Which of the crystals that contain phosphorus has the required volume per atom?

We are given 9 crystals that contain phosphorus and wish to find one whose volume per atom lies within 0.3 Å³ of 25.0 Å³. The volume per atom is computed for a single candidate at a time, with r2SCAN in the unnamed plane-wave code. Each candidate's mean atomic mass is available in advance, and the values are set out below.

```
candidate,structure,mean atomic mass (u)
In2CuPSe2,I-4m2,80.35
Ga6Sb5P,Pmm2,88.18
CdGe2SnP4,I-4,62.53
LiMg2P2,I4/mmm,23.50
Mg2GeSnAs3P,P1,61.96
AlIn2SbP2,P3m1,73.39
AlGa4P5,R3m,46.07
CuPSe,Pnma,57.83
Ga3AsP2,Imm2,57.67
```

For crystals that contain phosphorus, earlier results indicate that the volume per atom is mostly larger where the mean atomic mass is higher. We let this steer the search.

For the first candidate, Ga3AsP2, we obtain a volume per atom of 21.0 Å³.

Since the value is too low, we choose In2CuPSe2, with a higher mean atomic mass of 80.35 u, and obtain 25.0 Å³.

This is the crystal that meets the target of 25.0 Å³, and we stop after two runs.